For TaMo3S8 (Imm2), the strain along [001] under uniaxial stress that gives a transverse strain of 0.088 %, within 0.020 %, is sought with GFN1-xTB calculations in tblite. Runs can be made at -1, -0.5, +0.5 and +1 % and at no other settings.

At +1 %, the result is −0.173 %. The value so far is too low. Since a crystal that is stretched in one direction usually shrinks across it, the next run uses +0.5 %, which gives −0.086 %. The last two runs, joined by a straight line, point to about −0.50 %. −0.5 % is the closest available and gives 0.088 %. This is within tolerance of the target, 0.088 %, and the search ends after three runs.